## Finding the pressure that gives Co2Ni2RuSi10 (R3m) a chosen lattice parameter a

At which pressure does the lattice parameter a of Co2Ni2RuSi10 (R3m) come to 3.78 Å? The tolerance is 0.01 Å. To answer this, I ran r2SCAN calculations in the unnamed code. The calculations can only be done at 0, 3, 6 and 12 GPa.

The search begins at 12 GPa. Here the result is 3.70 Å. So far the result is too low. Since pressure usually shortens the lattice parameters, the next setting should be 3 GPa. The run with 3 GPa gives 3.76 Å. I drew a straight line through the last two results. It meets the target at about 0.0 GPa. The nearest setting is 0 GPa, which gives 3.78 Å. The target of 3.78 Å is met within the tolerance. The search took three runs.